This search looks among 14 films with (11-20) faces for one with an electron affinity of 3.86 eV, within 0.05 eV. Candidates are calculated one by one with PBEsol in SIESTA. Before these calculations, the structures had been relaxed with PBE.

Earlier calculations give the band gap of each candidate. The table lists these values.

| candidate | crystal structure | film | band gap (eV) |
|---|---|---|---|
| ScAlO3(11-20) | R3c | 10.2 Å | 3.8 |
| Al2In3As4P(11-20) | R3m | 8.4 Å | 1.2 |
| CdHgAsI(11-20) | R3m | 9.2 Å | 1.3 |
| Al2PN(11-20) | R3m | 6.9 Å | 1.3 |
| ZnCdSeS(11-20) | P3m1 | 4.1 Å | 2.8 |
| MgScGaO4(11-20) | R3m | 6.7 Å | 3.1 |
| Rb2LiFeF6(11-20) | P-3m1 | 6.1 Å | 1.6 |
| Cs2PtI3Cl3(11-20) | R3m | 16.1 Å | 1.1 |
| YAl2InN4(11-20) | P3m1 | 6.8 Å | 1.5 |
| AlGaAsN(11-20) | P3m1 | 3.6 Å | 2.2 |
| ScZnInO4(11-20) | R3m | 3.4 Å | 2.4 |
| GaAlP2(11-20) | P3m1 | 3.9 Å | 2.0 |
| GaAlN2(11-20) | P3m1 | 4.8 Å | 1.5 |
| Ge2SnTe2Se(11-20) | P3m1 | 4.2 Å | 0.9 |

Earlier results for films with (11-20) faces show a trend. Those with a larger band gap mostly have a smaller electron affinity. We use this to guide the choice.

The search begins with ScAlO3(11-20). Its electron affinity is 2.87 eV. This is too low, so the next candidate has a smaller band gap: AlGaAsN(11-20), with 2.2 eV. It gives 3.20 eV. The value falls short of the target. Al2In3As4P(11-20), whose band gap is smaller at 1.2 eV, is calculated next. It gives 3.84 eV. This crystal is the one we looked for. The search ends here.